Target: a mean nearest-neighbour distance of 2.995 Å for In3Te2S (P-3m1), within 0.002 Å. The setting varied is biaxial strain in the (0001) plane, and each run is carried out with PBE in VASP. Calculations can be carried out only at -1.5, -0.75, 0, +0.75 and +1.5 %, so any answer is restricted to these settings.

A first calculation at 0 % returns 2.988 Å. At this point the result is too low. It is known that stretching a crystal usually moves its atoms apart, so the search moves to +0.75 %, obtaining 2.996 Å. This meets the target of 2.995 Å within the tolerance, which concludes the search.